### A search for a given longitudinal speed of sound among crystals of four elements

We search 12 crystals of four elements for a longitudinal speed of sound of 7.5 km/s, within 0.1 km/s, using PET-OMat-S calculations in UPET 0.3.1, one candidate after another. For every candidate, the mean atomic mass is already available:

```
candidate     structure  mean atomic mass (u)
CoNi3Cu8Ag4        P3m1                 73.43
MgMnPtO4           Imma                 48.33
Ga2In4Sb3As3      P-4m2                 99.06
MnCrCd2Pt2           Cm                120.32
TaInCoRu           P4mm                113.94
Ga3InHg2Se8          C2                 96.92
Ca6PbBiN2         Fm-3m                 68.47
TiAlWC           P6_3mc                 67.67
Y3Sc3InN7           R3m                 43.89
Ta3Co2NiSi3        P3m1                 89.30
Y3Au3SeS5            R3                 91.41
Cs2ZnPbBr6       P4/mmm                101.78
```

The choice is guided by earlier results for crystals of four elements, where a lower longitudinal speed of sound is mostly found together with a higher mean atomic mass. The first candidate is Ga3InHg2Se8, with a longitudinal speed of sound of 3.0 km/s. The result is too low, so the search moves to a lower mean atomic mass. For Y3Sc3InN7, with 43.89 u, the value is 7.5 km/s. Since the result lies within the tolerance, the search is over and this crystal is the one sought.